### Finding the pressure at which Hf5SiN8 (I-4) reaches a given lattice parameter c

Using PBE in VASP, we search for the pressure at which the lattice parameter c of Hf5SiN8 (I-4) lies within 0.0060 Å of 6.5342 Å. Only the settings 0, 2, 4 and 8 GPa are open to calculation, so the search proceeds over this list alone.

A first calculation at 4 GPa yields 6.5791 Å. So far the value is too high. Since pressure usually shortens the lattice parameters, the next setting should lie on the side that corrects this, and we therefore try 8 GPa, which gives 6.5325 Å. The result lies within the tolerance, and the search for 6.5342 Å is complete after two runs. By interpolation between the runs, the exact target of 6.5342 Å corresponds to about 7.85 GPa.